## Screening crystals of space group Cm that contain phosphorus for a given formation energy

The task is to find, among 11 crystals of space group Cm that contain phosphorus, one with a formation energy within 0.0200 eV/atom of −0.1151 eV/atom. Each candidate requires a separate PBE calculation in the unnamed code. Known mean atomic mass of the candidates:

| candidate | mean atomic mass (u) |
|---|---|
| GaIn3P4 | 67.26 |
| AlGa3As2P2 | 55.99 |
| Ga2AsP | 61.34 |
| Al3GaAsP3 | 39.81 |
| Al3In3Bi3As2P | 102.76 |
| Al2AsP | 39.96 |
| Ca2Be4AsP3 | 28.40 |
| In5As2P3 | 81.69 |
| Al2GaInAsP3 | 50.79 |
| In4SbAs2P | 95.23 |
| AlIn3P2N2 | 57.68 |

The choice is guided by earlier results for crystals of space group Cm that contain phosphorus, in which a higher mean atomic mass was mostly accompanied by a higher formation energy. Run 1: In5As2P3, −0.2373 eV/atom. The result falls short of the target. The next candidate has a higher mean atomic mass: In4SbAs2P (95.23 u), giving −0.1858 eV/atom. Too low. Next: Al3In3Bi3As2P, with a higher mean atomic mass (102.76 u). Result: −0.1160 eV/atom. This is the crystal sought. The search is complete after three runs.